The goal is a mean nearest-neighbour distance of 2.391 Å, within 0.030 Å, found among 11 crystals of space group Fm-3m. The mean nearest-neighbour distance of each candidate is calculated in turn with PBEsol in VASP 6.6.1.

The candidates and their known mean atomic mass are as follows.

| candidate | mean atomic mass (u) |
|---|---|
| Pr2TiMnO6 | 48.1 |
| CrNi3 | 57.0 |
| Na6AgAuO2 | 47.5 |
| Mn3Ga | 58.6 |
| SrCaSn2O6 | 46.1 |
| Sr2RuSnO6 | 49.1 |
| Cs2VPbCl6 | 73.7 |
| ScPb2PSe6 | 96.4 |
| Cs2SeCl6 | 61.9 |
| Na2LiMnF6 | 22.2 |
| K2TeBr6 | 76.1 |

The choice is guided by earlier results for crystals of space group Fm-3m. There, crystals with a higher mean atomic mass mostly had a larger mean nearest-neighbour distance.

1. For SrCaSn2O6, the first candidate, the calculation gives 2.189 Å.
2. The last result sits below the target. Next comes Mn3Ga, with its higher mean atomic mass of 58.6 u, and it gives 2.446 Å.
3. By a linear estimate, the target needs a mean atomic mass of about 55.9 u. Among the remaining crystals, CrNi3 is closest at 57.0 u. Its result is 2.402 Å.

This is the crystal we were looking for, so the search stops here.